Which strain along [001] under uniaxial stress brings the transverse strain of Na5LiSe6 (P-62m) to -0.191 %, within 0.040 %? Calculations with PBEsol, done in GPAW, settle this. Runs are possible only at -1.6, -0.8, +0.8 and +1.6 %.

Start at +1.6 %. The run gives -0.378 %.

The value is too low. We know that a crystal that is stretched in one direction usually shrinks across it. So we move to +0.8 %. The result is -0.189 %. This is close enough. The search stops.